### A target density of states near the Fermi level among crystals that contain carbon

Calculations with rSCAN, run in GPAW, are used here to find which of 9 crystals that contain carbon has a density of states near the Fermi level of 0.590 states/eV per atom, within a tolerance of 0.020 states/eV per atom, testing one candidate at a time. These calculations start from structures that had already been relaxed, using r2SCAN rather than the method applied here. The following table shows the mean atomic mass of each candidate, a property available before the search begins.

| candidate | mean atomic mass (u) |
|---|---|
| SiC (rock salt) | 20.0 |
| Ti3C2 (P6_3/mmc) | 33.5 |
| Hf3Nb3C4 (P3m1) | 86.2 |
| NbWSiC (R3m) | 79.2 |
| SiC (Cm) | 20.0 |
| GaMo2C (P6_3/mmc) | 68.4 |
| Si2Ge2SnC (Cm) | 55.4 |
| PbC5 (P3m1) | 44.5 |
| Hf2WSiC4 (P3m1) | 77.1 |

Earlier results for crystals that contain carbon show that those with a higher mean atomic mass mostly have a higher density of states near the Fermi level as well. This trend guides the choice among the candidates.

1. First in line is Ti3C2, with a result of 0.325 states/eV per atom.
2. The last result lies below the target, which calls for a higher mean atomic mass. The candidate Si2Ge2SnC, at 55.4 u, yields 0.119 states/eV per atom.
3. Against expectation, the result for Si2Ge2SnC is further from the target than before. The mean atomic mass is only part of the story, and the search proceeds. Since the value falls short, the search moves to Hf3Nb3C4, whose mean atomic mass of 86.2 u is higher. It gives 0.594 states/eV per atom.

That result lies within the tolerance, which makes this crystal the one being sought. The search ends after three runs.